# Finding the biaxial strain in the (001) plane that gives Zr3Ti4NbSi8 (Pmm2) a chosen density

For Zr3Ti4NbSi8 (Pmm2), the question is which biaxial strain in the (001) plane gives a density of 5.021 g/cm³, with a tolerance of 0.004 g/cm³. The runs use PBE in VASP 6.6.1. Calculations are available only at -1.6, -0.8, 0, +0.8 and +1.6 %.

A first run at 0 % yields 5.050 g/cm³.

So far the value is too high. It is known that stretching a crystal usually lowers its density, and this points to +0.8 % as the next setting. The calculation there gives 5.021 g/cm³. The result is within the tolerance, and with that the search is complete after two runs.